### Searching crystals of three elements for a target mean nearest-neighbour distance

Which of 10 crystals of three elements has a mean nearest-neighbour distance of 2.6380 Å, within 0.0500 Å? Candidates were calculated one after another with AM05 in Quantum ESPRESSO.

Already known for all candidates, the mean atomic mass is shown below.

```
candidate                 mean atomic mass (u)
CoRuSi2 (P4/mmm)                         54.04
TiTaN2 (P4/mmm)                          64.21
BaWO3 (cubic perovskite)                 73.83
Sc2SeO2 (I4/mmm)                         40.18
Ba2PI (R-3m)                            108.13
ZrGeC2 (P3m1)                            46.97
Ba2PCl (R-3m)                            85.27
LaAlO3 (P3m1)                            42.78
LiNbO3 (R3m)                             29.57
Ag2HgSn (F-43m)                         133.76
```

In earlier results for crystals of three elements, those with a higher mean atomic mass were mostly found to have a larger mean nearest-neighbour distance, and the candidates were selected accordingly. For LaAlO3, the first candidate, the calculated mean nearest-neighbour distance is 2.0441 Å. Next, BaWO3 was chosen for its higher mean atomic mass of 73.83 u, since the previous value was too low. It yields 2.1765 Å. The result falls short of the target. Moving to a higher mean atomic mass, we calculated Ba2PI (108.13 u) and obtained 3.3100 Å. From the last two results, a straight line meets the target at a mean atomic mass of roughly 87.80 u. Among those left, Ba2PCl is nearest with 85.27 u, and its result is 3.2147 Å. With the results in hand and the search rule applied, the wanted crystal is expected to have a mean atomic mass between 73.83 u and 85.27 u. Among the candidates not yet tried, none lies in that range, and the search therefore ends here. The closest value was found for BaWO3, namely 2.1765 Å.